Biaxial strain in the (001) plane and the mean nearest-neighbour distance of Ba2TiSnO6 (Fm-3m)

At which biaxial strain in the (001) plane does the mean nearest-neighbour distance of Ba2TiSnO6 (Fm-3m) reach 2.1483 Å, within 0.0009 Å? Calculations with PBEsol in VASP answer this. We can compute results at -0.8, 0, +0.8 and +1.6 %, and at no other setting.

The search begins at 0 %, with a result of 2.1598 Å. The current result is too high. Because stretching a crystal usually moves its atoms apart, the search turned to -0.8 %, which gave 2.1479 Å.

The value falls within the tolerance. The search took two runs in all. The runs suggest, by interpolation, that 2.1483 Å is reached exactly at about -0.773 %.